To find a surface energy of 1.151 J/m² within 0.060 J/m² among 14 films that contain magnesium, candidates are calculated one at a time with PET-OMAD-S in UPET.

The mean nearest-neighbour distance of each candidate, known from earlier calculations, is listed below.

| candidate | crystal structure | film | mean nearest-neighbour distance (Å) |
|---|---|---|---|
| MgCuSn(110) | half-Heusler | 8.7 Å | 2.6075 |
| MgZn2Te3(100) | Imm2 | 6.5 Å | 2.6187 |
| Mg4TeSe3(11-20) | R3m | 10.8 Å | 2.5548 |
| MgGeN2(010) | Pna2_1 | 6.6 Å | 1.8599 |
| MgTiO3(11-20) | R-3 | 5.1 Å | 1.8803 |
| Mg2Zn2SeS3(11-20) | P3m1 | 9.8 Å | 2.3426 |
| MgHfN2(110) | I-42d | 6.9 Å | 2.0068 |
| MgHg2Te2S(11-20) | P3m1 | 8.9 Å | 2.5969 |
| MgAlGaO4(11-20) | R3m | 7.9 Å | 1.8952 |
| Mg2Hg2SeS3(11-20) | R3m | 4.2 Å | 2.3857 |
| BaMgAgGe2(100) | I-4m2 | 6.8 Å | 2.7361 |
| MgZnS2(11-20) | R3m | 5.8 Å | 2.3030 |
| Mg5In(10-10) | P-62m | 4.8 Å | 3.0943 |
| MgZn2CdS4(11-20) | R3m | 5.9 Å | 2.3128 |

For films that contain magnesium, earlier results indicate that the surface energy is mostly lower where the mean nearest-neighbour distance is larger. This guides the choice.

We start with MgAlGaO4(11-20), whose surface energy comes out as 1.030 J/m².

A smaller mean nearest-neighbour distance should raise the result, so MgGeN2(010) (1.8599 Å) is calculated next, giving 1.755 J/m².

A larger mean nearest-neighbour distance should lower the result, so MgTiO3(11-20) (1.8803 Å) is calculated next, giving 1.253 J/m².

Based on the results so far and the search rule, the wanted crystal should have a mean nearest-neighbour distance between 1.8803 Å and 1.8952 Å, but none of the untried candidates falls in this range. The closest result was that of MgTiO3(11-20), 1.253 J/m².